This section searches for the biaxial strain in the (0001) plane at which GeBi2Sb2Te7 (P-3m1) has a volume per atom of 32.690 Å³, within 0.020 Å³. The runs use rev-vdW-DF2 in Quantum ESPRESSO. At present, the runs are limited to 0, +0.5, +1 and +1.5 %.

The search opens with a run at +1.5 %, which gives 32.849 Å³. It is known that stretching a crystal usually gives it more volume. With the current value too high, the next setting is +1 %, and it gives 32.693 Å³. This is within the tolerance, so the search ends here.